### Picking a crystal from the crystals of four elements by its elastic constant C11

I am searching 9 crystals of four elements for an elastic constant C11 of 360.74 GPa, within 10.00 GPa, calculating one candidate at a time with PBEsol in Quantum ESPRESSO 7.5. From earlier calculations I already have the formation energy of each candidate:

| candidate | structure | formation energy (eV/atom) |
|---|---|---|
| HfCu2HgS4 | I-42m | −0.650 |
| SrMg2AsP | P3m1 | −0.968 |
| Al2InSb2As | I-4m2 | −0.162 |
| Cs2TaNbO6 | Fm-3m | −2.444 |
| AlGaIn2Sb4 | P-42m | −0.083 |
| CsRbICl | P4mm | −1.815 |
| Ga2In4As3P3 | P3m1 | −0.219 |
| Hf2SiGeO8 | I-4 | −2.986 |
| BaHf2PbO6 | P4/mmm | −3.043 |

Among crystals of four elements, a higher formation energy has mostly gone with a lower elastic constant C11 in earlier results, so I let that guide the choice.

1. For AlGaIn2Sb4, the first candidate, the result is 68.01 GPa.
2. The result is below the target, so I picked Cs2TaNbO6, with a lower formation energy of −2.444 eV/atom. Result: 367.31 GPa.

That matches 360.74 GPa within tolerance, so I have my crystal.